# The surface energy as a criterion for choosing among films with (11-20) faces

There are 14 films with (11-20) faces to choose from. We look for one with a surface energy of 0.7 J/m², within 0.1 J/m², calculating one candidate at a time with PBEsol in Quantum ESPRESSO.

The table below lists the mean nearest-neighbour distance of each candidate, as known from earlier calculations.

```
candidate,crystal structure,film,mean nearest-neighbour distance (Å)
S(11-20),Pm-3m,8.9 Å,2.41
LiCoO2(11-20),P6_3mc,5.6 Å,1.85
TiCuO2(11-20),R-3m,5.8 Å,1.88
PdSe(11-20),NiAs type,7.6 Å,2.53
Zn4CdSeS4(11-20),R3m,3.9 Å,2.28
Al2CO(11-20),P-6m2,5.2 Å,1.93
Hf2AgN3(11-20),R-3m,6.5 Å,2.02
CdPbTe2(11-20),R-3m,4.4 Å,2.83
ScInN2(11-20),P3m1,7.1 Å,2.05
ZrNbCN(11-20),R3m,8.0 Å,2.12
RhRu(11-20),R-3m,5.3 Å,2.53
Ba2CaF6(11-20),P-3m1,4.2 Å,2.36
Cd2PI(11-20),R3m,8.7 Å,2.56
In2TeC(11-20),R3m,5.9 Å,2.33
```

Among films with (11-20) faces, a larger mean nearest-neighbour distance has in earlier results mostly gone together with a lower surface energy. The search draws on this tendency.

Starting with ScInN2(11-20), we obtain 1.5 J/m². The next candidate, In2TeC(11-20), has a larger mean nearest-neighbour distance of 2.33 Å, since the last result was too high. It gives 0.7 J/m². This meets the target of 0.7 J/m² within the tolerance. The crystal sought has been found after two runs.